Among 10 crystals that contain sulfur, one is sought with a lattice thermal conductivity at 300 K of 17.7 W/(m K), within 0.6 W/(m K). Since each lattice thermal conductivity at 300 K must be calculated with PBEsol in VASP, the candidates are taken one by one.

The following table gives the transverse speed of sound of the candidates, as obtained in earlier calculations.

| candidate | structure | transverse speed of sound (km/s) |
|---|---|---|
| Cd3Te2S | I-4m2 | 1.62 |
| Be2TeS | P-4m2 | 3.50 |
| Cd2TeS | P-4m2 | 1.65 |
| Zn2CdS3 | I-4m2 | 2.45 |
| Ga2HgS4 | I-4 | 2.14 |
| BeHgS2 | P3m1 | 2.23 |
| Zn3SeS2 | I-4m2 | 2.63 |
| Zn2Cd2TeS3 | P3m1 | 1.97 |
| Li4SeS | P4/mmm | 3.56 |
| Na6SeS2 | I4/mmm | 2.84 |

In earlier results for crystals that contain sulfur, the transverse speed of sound and the lattice thermal conductivity at 300 K mostly rise together: a higher transverse speed of sound goes with a higher lattice thermal conductivity at 300 K. This is used to select the next candidate.

Starting with Zn2Cd2TeS3, the lattice thermal conductivity at 300 K is found to be 1.9 W/(m K). The value is below the target, which points to a higher transverse speed of sound. Accordingly, Zn3SeS2 (transverse speed of sound 2.63 km/s) is calculated and gives 17.3 W/(m K). This crystal is therefore the one that was sought, and the search ends here.